**Cs2CdPbCl6 (P4/mmm): band gap against biaxial strain in the (001) plane**

We look for the biaxial strain in the (001) plane that brings the band gap of Cs2CdPbCl6 (P4/mmm) to 1.037 eV. A deviation of 0.010 eV is allowed. The method is PBEsol, in VASP 6.6.1. The available settings are -0.5, 0, +0.5 and +1 %, and no others.

We begin at +0.5 % and get 1.102 eV. Too high. One point cannot show the direction. We try 0 % and get 1.039 eV. This meets the target 1.037 eV. No further runs are needed.